The question here is which strain along [010] under uniaxial stress sets the mean nearest-neighbour distance of CsSnI2Cl (Pmmm) to 3.225 Å, within 0.001 Å, and we answer it with PBE calculations in GPAW. Only the settings -1.5, -1, -0.5 and 0 % are open to calculation.

The search begins at 0 %, where the result is 3.232 Å. The current result is too high. It is known that stretching a crystal usually moves its atoms apart. The search accordingly steps to −0.5 %, where the value becomes 3.227 Å. The direction is right, but the step is too short. At −1.5 %, further along, the result is 3.215 Å. With the target between the values at −1.5 % and −0.5 %, we choose −1 % in between and get 3.221 Å. The target of 3.225 Å lies between the results for −1 % and −0.5 %, two neighbouring settings, but neither result falls within the tolerance. The closer of the two is −0.5 %, with 3.227 Å. A straight line between both results reaches the target at about −0.67 %.